Among 11 sheets that contain gallium, one with an ionisation energy of 5.68 eV, within 0.06 eV, is sought. Calculations use rev-vdW-DF2 in VASP 6.6.1, one candidate per run. Mean nearest-neighbour distance for each candidate, from earlier calculations:

| candidate | form | mean nearest-neighbour distance (Å) |
|---|---|---|
| GaSe | turned 180°, Se over a hollow | 2.469 |
| Ga3In3Se4S2 | single layer | 2.495 |
| GaTe | 3 layers | 2.571 |
| Ga2Se5 | single layer | 2.445 |
| Ga2SeS | single layer | 2.388 |
| GaBi2SbTe6 | 2 layers | 2.914 |
| GaS | parallel, S over Ga | 2.348 |
| GaSBr | 2 layers | 2.463 |
| GaIn3Se3S | single layer | 2.559 |
| CrGaS2Br2 | single layer | 2.452 |
| GaInS3 | 2 layers | 2.349 |

Among sheets that contain gallium, mean nearest-neighbour distance and ionisation energy mostly move in opposite directions in earlier results: a larger mean nearest-neighbour distance goes with a lower ionisation energy. The search uses this.

1. GaS is calculated first. Its ionisation energy is 6.13 eV.
2. The last value is too high. Moving to a larger mean nearest-neighbour distance, the next candidate is GaSe, with 2.469 Å. It gives 5.64 eV.

The target of 5.68 eV is met by this crystal, and the search stops here.